Among 13 crystals that contain zinc, we look for one with a band gap of 2.1 eV, to within 0.1 eV. Candidates are calculated one after another with revTPSS in VASP. The structures used here come from an earlier relaxation with PBE. The table below lists the mean atomic mass of every candidate, known beforehand.

| candidate | mean atomic mass (u) |
|---|---|
| Zn2SeS (P3m1) | 60 |
| ZnSn2O5 (Cmcm) | 48 |
| ZnTe (NiAs type) | 96 |
| Mg3ZnO4 (R-3m) | 25 |
| Mn2ZnPd (P4/mmm) | 70 |
| Zn4Ni5Si (P4/mmm) | 58 |
| ZnCdSn2O4 (P4/mmm) | 60 |
| Zn3In (Pmm2) | 78 |
| Zn3Cd2Se2S3 (R3m) | 68 |
| MgZn2Cd3Se2S4 (P3m1) | 65 |
| MgZnO2 (C2/m) | 30 |
| MgZnO2 (P-4m2) | 30 |
| ZnCd3Se3S (R3m) | 84 |

Among crystals that contain zinc, a higher mean atomic mass mostly goes with a smaller band gap, as earlier results show. The search uses this to pick candidates.

First comes Mg3ZnO4, whose band gap is 3.1 eV. Above the target: the next choice is Zn4Ni5Si, with a higher mean atomic mass of 58 u, giving 0.0 eV. The result is too low. With a lower mean atomic mass of 30 u, MgZnO2 (C2/m) is next and gives 2.0 eV. The match is within the tolerance, so the search over crystals is complete.